The thickness of a film with (001) faces at which MnO (rock salt) reaches a given net spin moment per atom

Question: at which thickness of a film with (001) faces does the net spin moment per atom of MnO (rock salt) reach 2.38 μB, within 0.01 μB? Calculations with vdW-DF-C09 in SIESTA answer it. A relaxation with PBEsol preceded these calculations. Runs can be made only at 4.3, 8.7, 13 and 17.4 Å. Settings in between cannot be run.

The first run is at 8.7 Å. It gives 2.35 μB. Too low. A single run cannot tell which way to go. The next run is at 13 Å: 2.31 μB. Wrong direction. So 4.3 Å, on the other side, is next. Result: 2.38 μB. The tolerance is met. The search stops here.

All runs are collected below. They appear in the order in which they were made.

| thickness (Å) | net moment per atom (μB) |
|---|---|
| 8.7 | 2.35 |
| 13 | 2.31 |
| 4.3 | 2.38 |